The aim was to find, among 14 crystals of space group P4/mmm that contain tellurium, one whose mean nearest-neighbour distance is 3.26 Å to within 0.03 Å, calculating candidates one after another with MACE-MPA-0 in MACE 0.3.16. The table gives the known mean atomic mass of every candidate.

| candidate | mean atomic mass (u) |
|---|---|
| Pb6TeSe2S3 | 135.4 |
| La8Te3SO8 | 82.7 |
| Ca6As2TeC | 53.0 |
| Sc8Te3SO8 | 45.1 |
| Sn2Pb2Te3Se | 139.2 |
| ZnCuTe2 | 96.0 |
| CaTiTeO2 | 49.5 |
| GePb3Te2S2 | 126.7 |
| Mn2TeSe | 79.1 |
| SnPbTe2 | 145.3 |
| Y8Te3SO8 | 62.7 |
| InSnTe2 | 122.2 |
| MoTe3O12 | 41.9 |
| CuGe3TeSe3 | 80.7 |

Earlier results for crystals of space group P4/mmm that contain tellurium show that those with a higher mean atomic mass mostly have a larger mean nearest-neighbour distance, which guides the choice among these candidates. The search began with CuGe3TeSe3, with a result of 2.78 Å. This is too low, so we turned to a crystal with a higher mean atomic mass: GePb3Te2S2, whose mean atomic mass is 126.7 u, gives 3.04 Å. Since the result is too low, we chose SnPbTe2, whose mean atomic mass is higher at 145.3 u, and obtained 3.24 Å. The target, 3.26 Å, is thus matched within the tolerance, and the search ends with this crystal after three runs.